We look for the crystal among 12 films with (100) faces whose work function is 3.407 eV, within 0.100 eV, and calculate the work function of one candidate at a time with PBE in SIESTA. Earlier calculations give the mean nearest-neighbour distance of each candidate, as the table below lists.

| candidate | crystal structure | film | mean nearest-neighbour distance (Å) |
|---|---|---|---|
| TaVN2(100) | Imm2 | 7.1 Å | 2.0645 |
| LaPd2Ge2(100) | I4/mmm | 4.4 Å | 2.6126 |
| Li2Ag5(100) | C2/m | 9.6 Å | 2.7543 |
| VO2(100) | P4_2/mnm | 9.1 Å | 1.8481 |
| RhIrO4(100) | Cmmm | 9.6 Å | 1.9600 |
| HfTiN(100) | Cmmm | 3.5 Å | 2.1177 |
| NiPtSi2(100) | Pmn2_1 | 10.6 Å | 2.3366 |
| BaNiCuAs2(100) | I-4m2 | 6.3 Å | 2.5534 |
| Ti2Mo3(100) | – | 13 Å, Ti at the surface | 2.6494 |
| CoNi3Pt2(100) | – | 13 Å, Pt at the surface | 2.5302 |
| Zn3Ge(100) | I4/mmm | 6.0 Å | 2.7612 |
| HfNi2Si2(100) | I4/mmm | 7.4 Å | 2.3657 |

Earlier results indicate that, within films with (100) faces, the work function is mostly smaller where the mean nearest-neighbour distance is larger. This trend guides the selection.

The first candidate is LaPd2Ge2(100), and its work function is 3.828 eV. The value lies above the target, and Li2Ag5(100), with a larger mean nearest-neighbour distance of 2.7543 Å, comes next. The calculation yields 3.443 eV. This meets the target of 3.407 eV, so this crystal is the one sought.